### Crystals of two elements: a search by density

The question is which of 16 crystals of two elements has a density of 8.47 g/cm³, to within 0.50 g/cm³. To answer it, we calculate the density candidate by candidate, using PET-OMat-S in UPET 0.3.1.

The mean atomic mass is already known for every candidate. Here it is:

```
candidate         mean atomic mass (u)
Si2Sn (I4_1/amd)                  58.3
In2Co (Fddd)                      96.2
Os3Si (Fm-3m)                    149.7
SiO2 (rutile)                     20.0
SnSe2 (rutile)                    92.2
FeGe (P2_13)                      64.2
CoRh (Cmcm)                       80.9
CrB4 (Immm)                       19.0
Al5Mo3 (P4/mmm)                   52.8
MnPt7 (Cmmm)                     177.6
SbSe (NiAs type)                 100.4
HfIn (CsCl type)                 146.7
Ca3Mg (Fm-3m)                     36.1
AlMo2 (fluorite)                  73.0
GdIr3 (R-3m)                     183.5
AgS3 (Im-3m)                      51.0
```

Earlier results for crystals of two elements show that those with a higher mean atomic mass mostly have a higher density. We use this to guide our choice.

We start with SiO2. Its density comes out as 4.13 g/cm³. To bring the value up, we go to a crystal with a higher mean atomic mass: FeGe, at 64.2 u. This gives 8.42 g/cm³. This crystal matches the target of 8.47 g/cm³, so we are done after two runs.